Here I looked for the pressure that gives Ba2SrO3 (Cmcm) a lattice parameter c of 6.3797 Å, allowing a deviation of 0.0060 Å. All runs used HSE06 in the unnamed plane-wave code. Keep in mind that we can only run the calculations at 0, 1.5, 3, 4.5 and 6 GPa, so the answer has to be one of those settings.

I started at 0 GPa, which gives 6.4492 Å.

The current result is too high, and pressure usually shortens the lattice parameters. Putting those two together, the next setting to try was 3 GPa. It gave 6.3817 Å.

This result is within the tolerance, which ends the search.